The aim is to find which of 9 crystals that contain nitrogen has a band gap of 1.907 eV, within 0.100 eV, calculating one candidate at a time with PBE0 in VASP. All structures come from an earlier relaxation with PBEsol.

Below, each candidate is listed with its known mean atomic mass.

| candidate | structure | mean atomic mass (u) |
|---|---|---|
| Sr3SbN | Pm-3m | 80 |
| ScGaInN3 | Cm | 45 |
| YAlInN3 | P2_1 | 45 |
| ScGa3N4 | Pm-3m | 39 |
| Si3Pb3N8 | P-6 | 58 |
| YScGaN3 | Cm | 41 |
| YSc4AlInN7 | Cm | 36 |
| GaAlN2 | R-3m | 31 |
| GaAlN2 | R3m | 31 |

For crystals that contain nitrogen, earlier results indicate that band gap mostly falls where mean atomic mass is higher. The search uses this to pick candidates.

The first candidate is GaAlN2 (R3m), with a band gap of 4.747 eV. Since the result is too high, Sr3SbN is chosen next for its higher mean atomic mass of 80 u, and it gives 1.627 eV. The value lies below the target. A candidate with a lower mean atomic mass is needed. Si3Pb3N8, at 58 u, gives 1.925 eV. The search is complete after three runs, since this crystal meets the target.